# Density among crystals of two elements

For 14 crystals of two elements, the density is calculated successively with SevenNet-0+D3(BJ) in SevenNet until one is found with a value of 5.53 g/cm³, within 0.09 g/cm³. For all candidates, the mean atomic mass is available beforehand and appears in the table that follows.

| candidate | mean atomic mass (u) |
|---|---|
| HfO2 (fluorite) | 70.2 |
| GeO2 (I4_1/amd) | 34.9 |
| RbCl (CsCl type) | 60.5 |
| ZnSe (wurtzite) | 72.2 |
| CaF2 (fluorite) | 26.0 |
| CdSe (zinc blende) | 95.7 |
| Al2O3 (R-3c) | 20.4 |
| Mg3Sb2 (P-3m1) | 63.3 |
| BiBr3 (C2/m) | 112.2 |
| SiO2 (Pbcn) | 20.0 |
| H4C5 (P2_1/c) | 7.1 |
| GaSe (P6_3mc) | 74.3 |
| InS (P6_3/mmc) | 73.4 |
| ZrC (P6_3mc) | 51.6 |

Prior results for crystals of two elements suggest that the density is mostly higher where the mean atomic mass is higher, and the search makes use of this relation.

For InS, the first candidate, the density is found to be 4.63 g/cm³. Since the value falls short of the target, the search turns to a crystal with a higher mean atomic mass, namely CdSe (95.7 u). The result is 5.52 g/cm³. This crystal is therefore the one sought, and the search concludes.